At which biaxial strain in the (001) plane does the in-plane stress of TiO2 (I4_1/amd) reach 5.9 GPa, within 0.6 GPa? Calculations with PBEsol+D3(BJ) in the unnamed plane-wave code should answer this. The available settings are -2, -1, +1 and +2 %, and no others.

The search begins at -2 %, with a result of -5.6 GPa. The value so far is too low. Since more stretching needs more tensile stress, the next setting to try is -1 %. It gives -2.9 GPa. The linear estimate from the last two runs is about +2.3 %. The closest available setting is +2 %, and it gives 6.2 GPa. That is within the tolerance, so the search stops here.